We want the biaxial strain in the (001) plane that brings the minimum direct gap of Zr3HfO8 (I-42m) to 4.34 eV. A deviation of up to 0.01 eV is accepted. The runs use PBE, in VASP. Calculations can be run at -3.6, -2.4, -1.2 and 0 %, and at no other setting.

The first run is at -3.6 %. It gives 4.40 eV. Starting at an extreme setting gave a value that was too high. Only one direction is now open. The next run uses -2.4 % and returns 4.34 eV. This is within the tolerance, so the search ends.